Here is how I searched 9 crystals that contain aluminium for an effective hole mass of 0.29 mₑ, within 0.01 mₑ. The runs used GLLB-SC in GPAW, one candidate at a time. I didn't relax the structures with the method used here. They had been relaxed with PBE beforehand.

From earlier calculations, the candidates have the following band gaps.

| candidate | structure | band gap (eV) |
|---|---|---|
| Al2GaP3 | P3m1 | 2.7 |
| Al2GaSb3 | P3m1 | 0.8 |
| AlGa5P6 | Cm | 2.6 |
| Al2GaAs3 | P3m1 | 1.7 |
| Al3InSb4 | Amm2 | 1.3 |
| Al5InSb6 | P31m | 1.5 |
| AlGaInP3 | P3m1 | 1.8 |
| Al3InN4 | Pm | 3.5 |
| AlGa4As5 | Cm | 1.0 |

I chose by band gap. In earlier results for crystals that contain aluminium, crystals with a larger band gap mostly have a larger effective hole mass. First up was Al2GaP3. The result was 0.32 mₑ. Too high. Next was AlGaInP3, with a smaller band gap of 1.8 eV. The result was 0.29 mₑ. That matches 0.29 mₑ within the tolerance. This is the one. It took two runs.